We searched among 13 crystals of space group C2/m for one with a minimum direct gap of 5.109 eV, within 0.200 eV, calculating the minimum direct gap with r2SCAN in VASP for one candidate at a time. The structures entering the calculations were taken from an earlier relaxation with PBE.

The table below gives the known mean atomic mass for every candidate.

```
candidate  mean atomic mass (u)
Y6TaNbO14                 46.88
Si3Ge                     39.22
Sb4Te5Se                 120.40
Sc4InN5                   36.47
Li2AlGaO4                 21.82
Si2Ge                     42.93
Sc2Si2O7                  23.46
Sc4GaN5                   31.96
Mg6ZnCdO8                 28.23
CdSnO3                    55.82
Al4GeO8                   23.73
TaAlO4                    45.32
Sc4AlN5                   27.68
```

Among crystals of space group C2/m, earlier results indicate that a higher mean atomic mass is mostly accompanied by a smaller minimum direct gap. This relation was used to select the next candidate.

For the first candidate, Al4GeO8, we obtain a minimum direct gap of 4.458 eV. As the value lies below the target, the search continued with Li2AlGaO4, which has a lower mean atomic mass of 21.82 u and gives 5.506 eV. As the value lies above the target, the search continued with Sc2Si2O7, which has a higher mean atomic mass of 23.46 u and gives 5.033 eV. This crystal is therefore the one sought, and the search ended after three runs.